## A search among crystals that contain calcium for a given density

The goal was to identify which of 9 crystals that contain calcium has a density of 4.749 g/cm³ to within 0.050 g/cm³. For this purpose, the density was calculated with rigid-ion Morse in LAMMPS, one candidate after another.

The table below gives the known mean atomic mass for every candidate.

| candidate | mean atomic mass (u) |
|---|---|
| Ca2ZnO3 (P-6m2) | 32.26 |
| SrCaZr2O6 (Fm-3m) | 40.61 |
| CaMgSn2O6 (R3) | 39.78 |
| Ca3TiCoO6 (R-3c) | 29.37 |
| BaCaZr2O6 (Amm2) | 45.59 |
| Ca2ZrSnO6 (Fm-3m) | 38.61 |
| CaSnO3 (Amm2) | 41.36 |
| CaTiO3 (I4/mcm) | 27.19 |
| SrCaTiO4 (I4mm) | 34.22 |

The choice of candidates was guided by earlier results for crystals that contain calcium, in which a higher mean atomic mass mostly goes together with a higher density.

The initial calculation, for BaCaZr2O6, gives 5.240 g/cm³. As the value lies above the target, the search continued with CaSnO3, which has a lower mean atomic mass of 41.36 u and gives 5.293 g/cm³. The value for CaSnO3 departs further from the target, against the expected trend, so the mean atomic mass evidently does not determine the outcome on its own. We nevertheless continued the search. As the value lies above the target, the search continued with SrCaTiO4, which has a lower mean atomic mass of 34.22 u and gives 4.324 g/cm³. A straight line through the last two results puts the target at a mean atomic mass of about 37.35 u. Of those left, Ca2ZrSnO6 comes nearest (38.61 u), and it gives 4.756 g/cm³. With agreement within the tolerance, this crystal is the one sought, found after four runs.